### Crystals that contain aluminium screened by band gap

The task: among 11 crystals that contain aluminium, find one whose band gap is 1.9 eV, within 0.1 eV. We run PW91 in GPAW for one crystal at a time. We did not relax the structures with the same method. That step was done with PBEsol. Each candidate comes with a known mean atomic mass, listed here:

| candidate | mean atomic mass (u) |
|---|---|
| Al3GaIn2P6 (Cm) | 47 |
| AlGaInN3 (Cmc2_1) | 42 |
| Sc2AlBiO6 (P-6m2) | 42 |
| AlGaIn2S6 (P-6m2) | 52 |
| AlBiO3 (R3c) | 57 |
| Al3InO6 (Cm) | 29 |
| ScAlCu2O4 (P-3m1) | 33 |
| ScAl2GaN4 (P3m1) | 28 |
| Sc2AlGaO6 (P-6m2) | 28 |
| AlSbSe2O2 (Cmmm) | 56 |
| TaAlSe2O2 (Cmmm) | 66 |

Among crystals that contain aluminium, a higher mean atomic mass mostly goes with a smaller band gap, according to earlier results. That helps us pick the next candidate. The first candidate is AlGaInN3. Its band gap comes out as 1.5 eV. That is too low. So next we pick a crystal with a lower mean atomic mass: ScAlCu2O4, at 33 u. It gives 2.0 eV. That is close enough to 1.9 eV. This crystal is the one we wanted.